This search uses PET-OMAD-S in UPET to find the strain along [0001] under uniaxial stress at which ScAlGa2O6 (R3) reaches a transverse strain of 0.540 % within 0.050 %. Only a fixed set of settings is available for the runs, namely -2.4, -1.2, +1.2 and +2.4 %.

The first run, at +1.2 %, gives -0.260 %. The result so far is too low. Since a crystal that is stretched in one direction usually shrinks across it, the next setting should lie on the side that corrects this, so we ran -1.2 %, which gave 0.281 %. Drawing a straight line through the last two results, we expect the target near -2.3 %. We take the closest setting we can, -2.4 %, and get 0.567 %. This result meets the target within the tolerance, so we stopped the search at this point.